The question was which of 12 crystals that contain aluminium has a band gap of 2.45 eV, within 0.10 eV. The band gap had to be calculated with LDA in VASP for one candidate at a time. Earlier calculations provide the mean nearest-neighbour distance for all of the candidates, which I list here.

\begin{tabular}{lrr}
\hline
candidate & structure & mean nearest-neighbour distance (Å) \\
\hline
Ga3AlAs4 & P3m1 & 2.4310 \\
AlInO3 & P6\_3/mmc & 1.9250 \\
Al6Cu2Ru & I4/mmm & 2.4718 \\
Al2GaSbP2 & P3m1 & 2.3946 \\
AlInSbP & Cm & 2.4759 \\
TaAlCoPt & P4mm & 2.5135 \\
ScAlBi2O6 & P-6m2 & 2.0298 \\
ScAlO3 & C2/m & 1.8983 \\
AlBSbAs & R3m & 2.2201 \\
NbAlPb2O6 & Amm2 & 2.0328 \\
AlCuPt2 & P4/mmm & 2.6207 \\
AlGaIn2O6 & Cm & 1.9108 \\
\hline
\end{tabular}

Among crystals that contain aluminium, a larger mean nearest-neighbour distance has mostly gone together with a smaller band gap in earlier results, and this guided the search.

The search began with Ga3AlAs4, which gave 0.63 eV. Since this falls short of the target, I turned to a crystal with a smaller mean nearest-neighbour distance, namely NbAlPb2O6 (2.0328 Å), and obtained 1.17 eV. The result being too low, the next candidate was ScAlO3, which has a smaller mean nearest-neighbour distance (1.8983 Å). It gave 3.95 eV. The last two results, taken on a straight line, point to a mean nearest-neighbour distance of about 1.9709 Å. With 1.9250 Å, AlInO3 comes nearest of the remaining candidates, and its result was 2.47 eV. This is the crystal sought. The search took four runs in total.